The target is a minimum direct gap of 2.853 eV, within 0.100 eV, among 10 crystals of two elements. We evaluate the candidates singly with rVV10 in Quantum ESPRESSO. A relaxation with PBEsol precedes these calculations and fixes the structures.

We start from the mean atomic mass, which the table gives for each candidate.

| candidate | mean atomic mass (u) |
|---|---|
| HfO2 (P4_2/mnm) | 70.16 |
| BaC2 (C2/m) | 53.78 |
| GaAs (zinc blende) | 72.32 |
| MgSe (wurtzite) | 51.64 |
| Al2Se3 (R-3c) | 58.18 |
| SrC2 (P-1) | 37.21 |
| Si3N4 (P6_3/m) | 20.04 |
| HfO2 (P2_1/c) | 70.16 |
| Al2S3 (R-3c) | 30.03 |
| Al2O3 (R-3c) | 20.39 |

Earlier work on crystals of two elements shows the minimum direct gap mostly falling as the mean atomic mass rises, so candidates with a higher mean atomic mass are expected to have a smaller minimum direct gap.

The search starts with Al2O3 and yields 6.235 eV.

The result exceeds the target. We therefore pick Al2Se3, whose mean atomic mass is higher at 58.18 u, and obtain 1.453 eV.

A linear estimate from the last two results suggests a mean atomic mass of about 47.12 u. Among those left, MgSe is closest with 51.64 u. Its result is 2.477 eV.

The result falls short of the target. We therefore pick SrC2, whose mean atomic mass is lower at 37.21 u, and obtain 2.663 eV.

The value falls short, so we move to Al2S3, with a lower mean atomic mass of 30.03 u. It returns 2.799 eV.

The search therefore ends with this crystal after five runs.